A search among crystals that contain titanium for a chosen elastic constant C13

In this section I look among 12 crystals that contain titanium for one whose elastic constant C13 is 181.85 GPa, to within 6.00 GPa. Each candidate was calculated in turn with MACE-MPA-0+D3(BJ), using MACE. The following table summarises the mean nearest-neighbour distance of each candidate, taken from calculations carried out earlier.

```
candidate     structure  mean nearest-neighbour distance (Å)
NaTiCuN2          P-4m2                                 2.11
ZrHf4Ti3S16       P-3m1                                 2.49
Ce2TiO6           P-3m1                                 2.18
HfTiPb2O6          P4mm                                 2.06
Ba2SrZrTi2O9      P-3m1                                 2.16
TiSnSe2S2          P3m1                                 2.54
TiSiO4           I4_1md                                 1.80
Zr2TiSe3S3         P3m1                                 2.55
BaTiO3              R3m                                 2.06
TiPbTeO2         P4/mmm                                 2.34
TiSn3Se5S3         P3m1                                 2.61
MgTiCdSnO6           R3                                 2.01
```

Among crystals that contain titanium, a larger mean nearest-neighbour distance has mostly gone together with a lower elastic constant C13 in earlier results, and I let this guide my choice.

A first calculation, for Ba2SrZrTi2O9, gives 99.53 GPa. Too low. The next choice is therefore TiSiO4, with a smaller mean nearest-neighbour distance of 1.80 Å. Its result is 181.91 GPa. The search is over: this is the crystal that meets the target of 181.85 GPa.